At which pressure does the lattice parameter c of AlGaCO (R3m) reach 15.736 Å? A deviation of 0.060 Å is allowed. The runs use PBEsol in VASP. The settings at which a calculation may be performed are restricted to 0, 5, 10 and 20 GPa.

Start at 5 GPa. The result is 15.356 Å. So far the result was too low. It is known that pressure usually shortens the lattice parameters. That pointed to 0 GPa as the next setting. The run gave 15.741 Å. The target is met within the tolerance. That ends the search after two runs. Exactly 15.736 Å lies at about 0.06 GPa. This follows from interpolating between the runs.